Among 12 crystals that contain carbon, we look for one with an elastic constant C11 of 338.39 GPa, within 7.00 GPa. Each candidate is calculated in turn, using PET-OMat-S+D3(BJ) in UPET.

The mean nearest-neighbour distance of each candidate is known from earlier calculations and is listed below.

```
candidate	mean nearest-neighbour distance (Å)
HfSiC2 (P3m1)	1.98
SiGeSn4C4 (I-4)	2.10
NbInC2 (P6_3mc)	2.06
ZrSiC2 (P6_3mc)	1.98
LiAlC (half-Heusler)	2.10
Si5CN8 (I-4)	1.64
TiC (zinc blende)	2.03
TaInC2 (P6_3mc)	2.06
VInC2 (P6_3mc)	1.95
Ga4SeC2S (I-4)	2.10
TiSiC2 (R3m)	1.93
TiSiC2 (P6_3mc)	1.91
```

We choose with a rule drawn from earlier results for crystals that contain carbon: a larger mean nearest-neighbour distance mostly means a lower elastic constant C11.

1. We start with Si5CN8, whose elastic constant C11 comes out as 424.72 GPa.
2. That is too high, so next we take a crystal with a larger mean nearest-neighbour distance: TiSiC2 (P6_3mc), whose mean nearest-neighbour distance is 1.91 Å. It gives 335.17 GPa.

This result is within the tolerance of the target value, so the search stops, having needed two runs.